## The density of H4CSN2 (P2_1/c) as a function of pressure

To pin down the pressure at which H4CSN2 (P2_1/c) had a density of 1.67 g/cm³, within 0.03 g/cm³, a series of rVV10 runs was made in the unnamed code. Only a fixed set of settings was available for the simulations: 0, 2, 4 and 8 GPa.

At 8 GPa, the starting point, the result was 1.76 g/cm³. The value so far was too high. Since pressure raises the density, the next run used 2 GPa, which gave 1.50 g/cm³. A straight line through the last two runs reached the target at about 5.9 GPa. The nearest available setting was 4 GPa, which gave 1.61 g/cm³. Neither of the two neighbouring settings, 4 GPa and 8 GPa, gave a result within the tolerance, even though 1.67 g/cm³ lay between their values. The best of them was 4 GPa, with 1.61 g/cm³. A straight line between the two results met the target at roughly 5.6 GPa.

For reference, the runs appear below in the sequence in which they were performed.

```
pressure (GPa),density (g/cm³)
8,1.76
2,1.50
4,1.61
```